Adjusting the pressure to reach a set lattice parameter c in Sr2CaHf2O7 (I4mm)

The pressure at which the lattice parameter c of Sr2CaHf2O7 (I4mm) attains 20.53 Å, within 0.01 Å, was located by means of PBE calculations in VASP. Runs are available at 0, 1.5, 3 and 4.5 GPa and at no other settings.

The first calculation, at 0 GPa, gave 20.68 Å. The current result was too high, and given that pressure usually shortens the lattice parameters, the appropriate next setting was 1.5 GPa. This run returned 20.60 Å. A straight line through the last two points reaches the target at about 2.8 GPa. The nearest available setting is 3 GPa, which gave 20.53 Å. The target is satisfied at 3 GPa, where the value is 20.53 Å. This required three runs.